Finding a crystal with the wanted volume per atom among crystals of space group P-3m1 that contain selenium

This page records a search among 13 crystals of space group P-3m1 that contain selenium for a volume per atom of 23.89 Å³ (tolerance 0.30 Å³). Calculations were done one by one with PBEsol in Quantum ESPRESSO.

The candidates, with their known mean atomic mass:

| candidate | mean atomic mass (u) |
|---|---|
| Y2SeO2 | 57.76 |
| Al2GaInSe6 | 71.23 |
| Sr2TiNbSe6 | 78.98 |
| Cd6SeS5 | 76.14 |
| Ca2TiNbSe6 | 69.48 |
| Ba2TiNbSe6 | 88.93 |
| KAu3Se2 | 131.32 |
| Pb3SeS2 | 127.45 |
| Ba2NiPtSe6 | 100.23 |
| Pb6Te5Se | 163.35 |
| SnPb2Se3 | 128.34 |
| Ge3SeS2 | 60.16 |
| Ba2ZrTiSe6 | 88.76 |

In earlier results for crystals of space group P-3m1 that contain selenium, the volume per atom is mostly larger when the mean atomic mass is higher. This trend guides the choice.

1. I began with Y2SeO2 and got 16.86 Å³.
2. That is too low, so next is a crystal with a higher mean atomic mass: Pb3SeS2, with 127.45 u. It gives 26.50 Å³.
3. Drawing a straight line through the last two results points to a mean atomic mass near 108.58 u. I ran Ba2NiPtSe6, with 100.23 u, and got 24.34 Å³.
4. By a straight line through the two latest results, the target lies near a mean atomic mass of 94.56 u. So next is Ba2TiNbSe6, at 88.93 u: 25.04 Å³.
5. For Ba2TiNbSe6 the value went the wrong way despite its mean atomic mass. The rule of thumb does not hold every time, and I carried on. To bring the value down I chose Sr2TiNbSe6, with a lower mean atomic mass (78.98 u). It gives 23.96 Å³.

This crystal is the match, and the search is finished after five runs.